This study addressed the biaxial strain in the (001) plane required for a minimum direct gap of 0.861 eV in Ga2CdGeN4 (I-4), within 0.004 eV. The minimum direct gap was calculated with PBEsol using VASP. Only the settings -1.5, -0.75, 0, +0.75 and +1.5 % were available for the calculations.

At 0 %, the initial run resulted in 0.907 eV. The result exceeded the target. Since one run could not indicate the direction, a further run followed at +0.75 %, which gave 0.885 eV. A linear estimate based on the last two runs gave about +1.57 %, and the next calculation was made at the nearest setting, +1.5 %. It gave 0.861 eV. This value fell within the tolerance, so the search was concluded after three runs.